Target: a density of states near the Fermi level of 1.078 states/eV per atom for Ti2TaMo3 (Cmmm), within 0.008 states/eV per atom, to be reached by adjusting the biaxial strain in the (001) plane. Runs use PBEsol in VASP. We can run at -2, -1, 0, +1 and +2 %, nothing in between.

The first run, at −2 %, gives 1.162 states/eV per atom.

Result too high at the extreme setting used first. Only one side is left to try, starting with 0 %: 1.083 states/eV per atom. Close enough to 1.078 states/eV per atom, and the search stops here.